We asked at which biaxial strain in the (100) plane the strain normal to the plane of Sc3Al2GaN6 (Amm2) reaches -0.7 %, to within 0.2 %, and answered this with PET-OMat-S+D3(BJ) calculations in UPET 0.3.1. Only the settings -2.4, -1.2, +1.2 and +2.4 % are accessible in these calculations.

At -1.2 %, the first calculation yields 0.8 %.
At this point the value is too high. It is known that a crystal that is stretched in a plane usually gets thinner across it. Following this, we chose +2.4 %, which gives -1.6 %.
Fitting a straight line to the last two points gives an estimate of about +1.1 %. The next run is at the nearest available setting, +1.2 %, and gives -0.8 %.
With this, the target of -0.7 % is met within the tolerance, and the search is finished after three runs.

The following table gives the complete list of runs, kept in the order in which they were done.

```
strain (%)	normal strain (%)
-1.2	0.8
2.4	-1.6
1.2	-0.8
```